The aim was to find, among 8 crystals of space group C2/m, a crystal whose formation energy is -0.3425 eV/atom to within 0.0800 eV/atom. Each candidate was calculated separately using PBEsol in CP2K. From earlier calculations, the mean nearest-neighbour distance is already available for all candidates:

```
candidate   mean nearest-neighbour distance (Å)
Nb2Se5                                     2.40
Mo2As3                                     2.53
Li3Al2NiO6                                 1.94
MgAlMo4                                    2.67
Ge6Te2Se3S                                 2.79
Co2NiPtSi8                                 2.31
TaNb3O8                                    2.01
In2Pd3Bi2                                  2.78
```

For crystals of space group C2/m, previous results indicate that the mean nearest-neighbour distance and the formation energy tend to rise together: where the mean nearest-neighbour distance is larger, the formation energy is mostly higher as well. This informs the order of candidates. The calculation for MgAlMo4, the first candidate, gives 0.1015 eV/atom. That is too high, so the next candidate should have a smaller mean nearest-neighbour distance: Mo2As3, at 2.53 Å. It gave -0.2358 eV/atom. A linear estimate from the last two results points to a mean nearest-neighbour distance near 2.49 Å. The closest remaining candidate is Nb2Se5, at 2.40 Å, which gives -0.3304 eV/atom. The target is met by Nb2Se5, with -0.3304 eV/atom. In total, three runs were needed.